Which of 14 crystals that contain gallium has a maximum zone-centre phonon frequency without LO shift of 440 cm⁻¹, within 20 cm⁻¹? The maximum zone-centre phonon frequency without LO shift is calculated with MACE-MPA-0 in MACE 0.3.16, one candidate at a time.

The table lists the bulk modulus of each candidate, as obtained in earlier calculations.

```
candidate    structure  bulk modulus (GPa)
BaSrGa4           Pmmm                  36
GaTlTeSe            C2                  14
GaBPN             P3m1                 104
La3Al2Ga2Cl         Cm                  56
LaGa2FePt        I-4m2                  79
Ga5P3N2           Imm2                  80
DyGaO3             R3c                 128
Al4GaSb2As3        R3m                  61
V2Ga2CoRe3         R3m                 263
ScTaAlGa          Pmm2                 121
AlGaB2N4            Cm                 225
Sc2GaIn2N5         R3m                 174
GaIn4Sb4P           Cm                  45
Ga6AsP5             C2                  80
```

In earlier results for crystals that contain gallium, the maximum zone-centre phonon frequency without LO shift is mostly higher where the bulk modulus is higher. Candidates are chosen accordingly.

1. First candidate: LaGa2FePt, giving 192 cm⁻¹.
2. To bring the value up, Sc2GaIn2N5 with a higher bulk modulus (174 GPa) is calculated next: 570 cm⁻¹.
3. A linear estimate from the last two results places the target near a bulk modulus of 141 GPa. The closest remaining candidate is DyGaO3, at 128 GPa, giving 643 cm⁻¹.
4. The result for DyGaO3 goes the wrong way, showing that bulk modulus is not all that counts. The search continues. Since the value is too high, the search moves to a lower bulk modulus: Ga5P3N2 (80 GPa), giving 450 cm⁻¹.

With the result inside the tolerance of the target, this crystal is the one sought. The search took four runs.